Goal: the pressure where Mg2Si (antifluorite)'s lattice parameter a comes to 6.153 Å, within 0.009 Å. Calculations are done with r2SCAN in VASP. The choice of setting is limited to 0, 1.5, 3, 4.5 and 6 GPa.

The first run is at 0 GPa. It gives 6.328 Å. The value so far is too high. We know that pressure usually shortens the lattice parameters. So the next setting is 1.5 GPa. It gives 6.277 Å.

The last two runs give a straight line. It reaches the target at about 5.1 GPa. We run at 4.5 GPa, the nearest setting, and get 6.189 Å. From the last two runs, a straight line puts the target at about 5.7 GPa. The nearest setting is 6 GPa. There we get 6.150 Å. That is close enough. The search took four runs.